# The volume per atom of crystals that contain fluorine: finding a match to a target

One at a time, 11 crystals that contain fluorine are calculated with PBEsol in Quantum ESPRESSO until one has a volume per atom of 14.707 Å³, within 0.300 Å³.

The table lists the known mean atomic mass of every candidate.

```
candidate	mean atomic mass (u)
Li2CrF6 (P4_2/mnm)	20.0
CsLi3F4 (Pm-3m)	28.7
K2ZnCdF6 (P4/mmm)	37.0
K2SiF6 (Fm-3m)	24.5
TaNbS2F4 (P4/mmm)	51.7
SrAgCO3F (P-6m2)	39.2
ZnCdH2F2 (Cmmm)	36.3
CaMgF4 (Cmmm)	23.4
CsKPtF6 (F-43m)	53.5
Na3CrF6 (P-31c)	23.5
Sr2ClF3 (Pn-3m)	44.6
```

Among crystals that contain fluorine, a higher mean atomic mass mostly goes with a larger volume per atom, according to earlier results. The search uses this.

The first candidate is Sr2ClF3, with a volume per atom of 19.425 Å³.

The value is too high, so K2SiF6 is tried next for its lower mean atomic mass of 24.5 u. It gives 14.612 Å³.

This is the crystal that was looked for, and the search ends.